At which biaxial strain in the (001) plane does BaSrTi2O6 (Fm-3m) attain a minimum direct gap of 2.169 eV, to within 0.006 eV? This was determined from r2SCAN calculations performed with VASP. Calculations are available only at the following settings: 0, +0.5, +1 and +1.5 %.

An initial calculation at +0.5 % yields 2.189 eV. As the result lies above the target and a single run does not indicate which way to proceed, we tried +1 %, which gives 2.157 eV. Neither +0.5 % nor +1 %, although adjacent and bracketing the target of 2.169 eV, yields a result within the tolerance. The closest is obtained with +1 %, at 2.157 eV. A linear estimate between the two results gives about +0.81 % for the point at which the target would be met.